For AlAgSe2 (I-42d), the strain along [001] under uniaxial stress giving a uniaxial stress of 0.32 GPa within 0.03 GPa is searched for, using HSE06 as implemented in VASP. The settings considered here are restricted to -1, -0.5, +0.5 and +1 %.

At -0.5 %, a value of -0.15 GPa is obtained. It is known that more stretching needs more tensile stress. With the current value too low, the calculation was therefore repeated at +0.5 %, which yielded 0.16 GPa. A linear estimate from the last two runs places the target near +1.02 %. The closest setting available is +1 %, and it yields 0.31 GPa. With this value, the target of 0.32 GPa is met within the tolerance, so the search was ended after three runs.